Which share of Mo replaced by Fe brings the lattice parameter a of MoC (WC type) to 2.883 Å, within 0.003 Å? Calculations with MACE-MPA-0, done in MACE 0.3.16, settle this. The available settings are 0, 5.56, 12.5 and 25 %. No other setting can be run.

Start at 25 %. The run gives 2.832 Å.

The first run used a setting at one end of the range. Its value was too low. Only settings on one side remain. The next run uses 5.56 %. It gives 2.873 Å.

The last two runs define a straight line. It meets the target near 0.8 %. The closest setting is 0 %, which gives 2.884 Å.

The target 2.883 Å is met within the tolerance. The search ends here.

All runs described above are given below, in order.

```
share replaced (%)  a (Å)
25                  2.832
5.56                2.873
0                   2.884
```